The question here is at which biaxial strain in the (0001) plane the volume per atom of Ga3SbP2 (P3m1) reaches 22.43 Å³, within 0.05 Å³. We answer it with PBEsol calculations in VASP. The available settings are limited to -3, -2, -1 and 0 %.

The first calculation is done at 0 %. It comes out at 22.74 Å³. Our current value is too high, and stretching a crystal usually gives it more volume. The search therefore moves to -2 %, which gives 22.06 Å³. Drawing a straight line through the last two results, we expect the target near -0.9 %. We take the closest available setting, -1 %, and get 22.40 Å³. The result falls within the tolerance, so the search is finished after three runs.

The following table gathers every run described so far, listed in the order they were made.

| strain (%) | volume per atom (Å³) |
|---|---|
| 0 | 22.74 |
| -2 | 22.06 |
| -1 | 22.40 |